The task is to find a crystal among 8 crystals of space group R3 whose formation energy is −1.84 eV/atom. A deviation of 0.06 eV/atom is allowed. We calculate one candidate after another with PBE in VASP. Previous calculations provide the mean nearest-neighbour distance for all candidates. They are listed in the following table.

\begin{tabular}{lr}
\hline
candidate & mean nearest-neighbour distance (Å) \\
\hline
Pd4Te5S3 & 2.57 \\
ScFe3O6 & 1.95 \\
Cd2SiSnO6 & 1.94 \\
AlFeBi2O6 & 2.01 \\
ZnCdGe2O6 & 1.95 \\
Ga6SbAs4P & 2.46 \\
ScFe2RuO6 & 1.97 \\
TiCr3Si4 & 2.35 \\
\hline
\end{tabular}

The choice is guided by earlier results for crystals of space group R3. In those, the mean nearest-neighbour distance and the formation energy mostly increase together. A larger mean nearest-neighbour distance therefore points to a higher formation energy.

We begin with ScFe2RuO6, which gives −1.68 eV/atom.

This is too high. So we pick a crystal with a smaller mean nearest-neighbour distance: ScFe3O6, with 1.95 Å. It gives −1.81 eV/atom.

The result is close enough to the target. This crystal is the answer.